This search looks for the biaxial strain in the (001) plane that brings the density of states near the Fermi level of VNiPt (Pmmm) to 0.894 states/eV per atom, within 0.008 states/eV per atom, using WC in FLEUR. The crystal structures had been relaxed with PBEsol before these calculations. The settings open to us are limited to -3, -1.5, 0, +1.5 and +3 %.

At 0 % the result is 0.801 states/eV per atom. That is too low, and one run does not show which way to go, so a second run is made at -3 %. It gives 0.735 states/eV per atom. Following a straight line through the last two runs, about +4.2 % should hit the target. At +3 %, the nearest setting available, the result is 0.895 states/eV per atom. This is within the tolerance, so the search ends.